Using PBE in VASP, we searched for the biaxial strain in the (100) plane at which NbVO4 (Cmmm) has an in-plane stress of 4.0 GPa, within 0.9 GPa. Only -2, -1, +1 and +2 % are available as settings for the runs.

The first run, at -1 %, gives -5.0 GPa. The current result is too low. Because more stretching needs more tensile stress, the search moved to +1 %, which gave 4.3 GPa. The search stops here, since the result matches 4.0 GPa within the tolerance.